The question addressed was at which pressure the lattice parameter c of Al2NiCuRu2 (P4mm) attains 17.0733 Å, within 0.0200 Å. It was answered by PBEsol calculations performed with Quantum ESPRESSO 7.5. Runs are available at 0, 5, 10 and 20 GPa only.

At 0 GPa, a value of 17.1787 Å was obtained in the first run.

So far the result is too high. It is known that pressure usually shortens the lattice parameters. Accordingly, 10 GPa is chosen as the next setting, and 16.9558 Å is obtained.

The last two results, joined by a straight line, place the target at about 4.7 GPa. At 5 GPa, the nearest setting available, 17.0635 Å was obtained.

The target of 17.0733 Å is thus met within the tolerance, and the search is ended after three runs.